Calculations with the unnamed code at the r2SCAN level are used to find the biaxial strain in the plane normal to [001] at which WC (P-6m2) has a pressure of -20.0 GPa ± 0.3 GPa. The data set contains runs at -4.18, -2.47, -2.09, -2.07, -1.94, -1.64, -1.61, -1.5, -0.91, -0.86, +0.18, +0.79, +2.15, +2.36, +3.71, +3.91 and +4.29 % and at no other settings.

Starting value: 12.9 GPa at -1.94 %. -0.91 % is chosen next. The value so far is too high, and stretching a crystal lowers the pressure in it. The run with -0.91 % gives 5.8 GPa. From the last two points, a straight line predicts the target at about +2.833 %. Running at +2.36 %, the nearest available value, gives -13.0 GPa.

A straight line through the last two runs reaches the target at about +3.578 %. The nearest available setting is +3.71 %, which gives -19.2 GPa. A linear estimate based on the last two runs gives +3.884 %. The closest available setting is +3.91 %. It yields -20.0 GPa. That lies within the tolerance, so no further runs are made.